### The maximum zone-centre phonon frequency without LO shift of crystals that contain gold compared with a target value

A crystal with a maximum zone-centre phonon frequency without LO shift of 925.71 cm⁻¹, to within 30.00 cm⁻¹, is to be found among 12 crystals that contain gold. Each candidate is calculated in turn with PBEsol in the unnamed plane-wave code.

For all candidates, the mean atomic mass is known beforehand. The values are listed below.

```
candidate           mean atomic mass (u)
In2AuSb3 (Imm2)                   131.98
CuAuSn8 (C222)                    121.02
CdAu5 (F-43m)                     182.88
Ba3Au2O6 (I4/mmm)                  81.99
Fe3Au (Cu3Au type)                 91.13
AlAu2 (I4/mmm)                    140.31
InAu3 (Cu3Au type)                176.43
ScZn2Au (Heusler)                  93.17
KAuRe2O8 (I-4)                     61.37
CuAuSn2 (P-6m2)                   124.48
In2Cu2Au (P3m1)                   110.74
NaAuRe2O8 (I-4)                    60.03
```

Earlier results for crystals that contain gold show that those with a higher mean atomic mass mostly have a lower maximum zone-centre phonon frequency without LO shift. This was used to guide the choice of candidates.

The calculation for the first candidate, Ba3Au2O6, yields 559.36 cm⁻¹. A crystal with a lower mean atomic mass is required, as the last value is too low. NaAuRe2O8, whose mean atomic mass is 60.03 u, yields 945.52 cm⁻¹. The target of 925.71 cm⁻¹ is matched within the tolerance by this crystal, and the search was closed after two runs.